I wanted to find the biaxial strain in the (001) plane at which Y6ScGaN8 (P2/m) had a mean nearest-neighbour distance of 2.342 Å, to within 0.003 Å, and ran PBEsol calculations in Quantum ESPRESSO to find it. The set of settings open to calculation was -2.4, -1.2, 0, +1.2 and +2.4 %, and nothing else.

I started at 0 %, which gave 2.336 Å. Since stretching a crystal usually moves its atoms apart and the current value was too low, the next run went to +1.2 %. That run gave 2.350 Å. The search ended without a match. 2.342 Å lay between the results for the neighbouring settings 0 % and +1.2 %, yet both missed it by more than the tolerance. I reported 0 %, which gave 2.336 Å, as the closest. Linear interpolation between the two put the target at roughly +0.5 %.